Which of 11 crystals of space group P6_3/mmc has a band gap of 5.6 eV, within 0.2 eV? The band gap is calculated for one candidate at a time with mBJ in VASP. The calculations use structures relaxed earlier with PBE.

For each candidate the mean atomic mass is known beforehand:

\begin{tabular}{lr}
\hline
candidate & mean atomic mass (u) \\
\hline
ScN & 29.5 \\
LuInO3 & 67.6 \\
MgO & 20.2 \\
NaLiTe2 & 71.3 \\
NaBeAs & 35.6 \\
NaLiS2 & 23.5 \\
AlAuO2 & 64.0 \\
YAlO3 & 32.8 \\
AlN & 20.5 \\
NaLiSe2 & 47.0 \\
GaCuO2 & 41.3 \\
\hline
\end{tabular}

For crystals of space group P6_3/mmc, earlier results indicate that the band gap mostly falls as the mean atomic mass rises: a higher mean atomic mass usually means a smaller band gap. This informs the selection.

1. The first candidate, AlAuO2, gives a band gap of 1.1 eV.
2. To raise the result, MgO, with a lower mean atomic mass of 20.2 u, is calculated next: 5.5 eV.

This crystal is therefore the one sought, and the search ends.